There are 15 candidates, all crystals of space group I4_1/amd. The goal is a density of 4.4 g/cm³, with a tolerance of 0.7 g/cm³. Calculations use PBEsol in the unnamed code, one crystal at a time. The table below gives the known mean atomic mass of each candidate.

| candidate | mean atomic mass (u) |
|---|---|
| Zr | 91.2 |
| Hg | 200.6 |
| Tl | 204.4 |
| Ru | 101.1 |
| Cs | 132.9 |
| Ga | 69.7 |
| ZrO2 | 41.1 |
| TiO2 | 26.6 |
| Ir | 192.2 |
| Re | 186.2 |
| Os | 190.2 |
| P | 31.0 |
| Si | 28.1 |
| K | 39.1 |
| W | 183.8 |

Earlier results for crystals of space group I4_1/amd show a trend. Those with a higher mean atomic mass mostly have a higher density. This guides the choice.

Candidate one is Ga. Result: 6.3 g/cm³. The result is too high. Next is ZrO2, with a lower mean atomic mass (41.1 u). It gives 4.8 g/cm³. This is the crystal sought. The search ends.